Share of P replaced by As as a control on the mean nearest-neighbour distance of MoP (WC type)

Using r2SCAN in VASP, we look for the share of P replaced by As that brings the mean nearest-neighbour distance of MoP (WC type) to 2.471 Å, allowing a tolerance of 0.005 Å. Calculations are available only at the following settings: 0, 33.3, 66.7 and 100 %.

At 0 %, the initial run returns 2.454 Å. Starting from an end setting, the search obtained a value below the target, so only settings on the opposite side remain under consideration. Of these, 33.3 % is taken next and gives 2.471 Å. The run at 33.3 % gives 2.471 Å, which meets the target of 2.471 Å. In total, two runs were needed.